Here the task is to find, among 16 crystals that contain nitrogen, a crystal with a mean nearest-neighbour distance of 2.1447 Å, within 0.0300 Å. The mean nearest-neighbour distance is calculated in SIESTA with vdW-DF, candidate by candidate.

The search can draw on the mean atomic mass of each candidate, already known and given in the table below.

```json
[
  {"candidate": "ScBN2 (Pmma)", "mean atomic mass (u)": 20.95},
  {"candidate": "AlB3N4 (P-43m)", "mean atomic mass (u)": 14.43},
  {"candidate": "ZnSiN2 (R3m)", "mean atomic mass (u)": 30.37},
  {"candidate": "TaN (NiAs type)", "mean atomic mass (u)": 97.48},
  {"candidate": "NbMoCN (R3m)", "mean atomic mass (u)": 53.72},
  {"candidate": "CsKBrNO8 (I-4m2)", "mean atomic mass (u)": 32.83},
  {"candidate": "Hf2N2O (Cmc2_1)", "mean atomic mass (u)": 80.20},
  {"candidate": "Hf2CN4 (P-3m1)", "mean atomic mass (u)": 60.72},
  {"candidate": "ZrHf4N5 (I4/mmm)", "mean atomic mass (u)": 87.52},
  {"candidate": "Nb4CN3 (Cmmm)", "mean atomic mass (u)": 53.21},
  {"candidate": "AlBN2 (Cmm2)", "mean atomic mass (u)": 16.45},
  {"candidate": "Ti2N2O (Cmc2_1)", "mean atomic mass (u)": 27.95},
  {"candidate": "ZrN (rock salt)", "mean atomic mass (u)": 52.62},
  {"candidate": "TiTa2CN2 (Cm)", "mean atomic mass (u)": 74.97},
  {"candidate": "ZrHfN2 (P4/mmm)", "mean atomic mass (u)": 74.43},
  {"candidate": "ZrTa2CN2 (Cm)", "mean atomic mass (u)": 82.19}
]
```

Earlier results for crystals that contain nitrogen show that those with a higher mean atomic mass mostly have a larger mean nearest-neighbour distance. This relation guides the choice among the candidates.

First, TaN is calculated. Its mean nearest-neighbour distance comes out as 2.2433 Å. This is too high, so a crystal with a lower mean atomic mass comes next: ZrTa2CN2, with a mean atomic mass of 82.19 u. It gives 2.1349 Å. It is thus the crystal that was looked for.